### Selecting one of the crystals of space group P4/nmm that contain tellurium by its density

The task is to find, among 11 crystals of space group P4/nmm that contain tellurium, one with a density of 6.19 g/cm³ ± 0.20 g/cm³. Candidates are calculated one after another with r2SCAN in the unnamed plane-wave code.

For every candidate, the mean atomic mass is known in advance:

| candidate | mean atomic mass (u) |
|---|---|
| LaScTe | 104 |
| LuTe2 | 143 |
| CsNaTe | 94 |
| NaAgTe | 86 |
| NaCuTe | 71 |
| ZrSnTe | 113 |
| TlAgTe | 147 |
| NaLiTe | 53 |
| BaCuTe2 | 114 |
| La2SbTe3 | 130 |
| SrCuTeF | 74 |

In earlier results for crystals of space group P4/nmm that contain tellurium, those with a higher mean atomic mass mostly also had a higher density. This trend is used to decide which candidate to try next. Candidate 1 is CsNaTe, giving 3.56 g/cm³. Since the value is too low, the next crystal should have a higher mean atomic mass. The choice is LuTe2, at 143 u, and it yields 8.44 g/cm³. From the last two points, a straight line suggests a mean atomic mass of about 120 u. Among those left, BaCuTe2 is closest at 114 u. Its result is 6.09 g/cm³. The result matches the target of 6.19 g/cm³ within the tolerance, and this crystal is the one sought. The search ends after three runs.